For CdSe (wurtzite) I wanted the pressure at which the lattice parameter c reaches 7.034 Å, within 0.006 Å. I searched for it with PBEsol calculations in VASP. The settings are limited to 0, 1, 2 and 3 GPa, so any run has to use one of them.

At 3 GPa, the first run gave 6.919 Å. The current value is too low. Pressure usually shortens the lattice parameters, so I chose 1 GPa as the next setting. It gave 6.990 Å.

The last two runs put the target at about -0.2 GPa on a straight line. At 0 GPa, the nearest available setting, I got 7.031 Å. Since this lies within the tolerance, no further runs were needed. The search took three runs in total.